We want the strain along [0001] under uniaxial stress that brings the volume per atom of Hg2SeS (P3m1) to 29.019 Å³, give or take 0.007 Å³. Calculations with PBE, run in ABINIT 10.8.3, are used to find it. The set-up allows 0, +0.5, +1 and +1.5 % only, so any answer has to come from one of these.

First run at 0 %: 28.873 Å³. Because stretching a crystal usually gives it more volume, and the current value is too low, +0.5 % is the setting to try next. It gives 28.904 Å³. That step helped but fell short, and the next run goes on to +1.5 %. Result: 29.015 Å³. That is near enough to 29.019 Å³. Search finished after three runs.

Table of runs below, listed in the order they were carried out.

| strain (%) | volume per atom (Å³) |
|---|---|
| 0 | 28.873 |
| 0.5 | 28.904 |
| 1.5 | 29.015 |